To find the pressure at which Zr4In2BO (P-3m1) has a lattice parameter a of 3.3450 Å (within 0.0040 Å), I did a series of PET-OMAD-S runs with UPET. I should mention that I'm limited to 0, 2, 4, 6 and 8 GPa, and runs at any other setting aren't possible.

The first run, at 8 GPa, gave 3.2819 Å. So far the value had come out too low. As pressure usually shortens the lattice parameters, the sensible next step was 4 GPa, and that run gave 3.3214 Å. Drawing a straight line through the last two results gives about 1.6 GPa for the target. The closest setting I could use was 2 GPa, and there the result was 3.3445 Å. That falls within the tolerance, so no further runs were needed.

In case it's useful, here is the full set of runs, in the order they were done.

| pressure (GPa) | a (Å) |
|---|---|
| 8 | 3.2819 |
| 4 | 3.3214 |
| 2 | 3.3445 |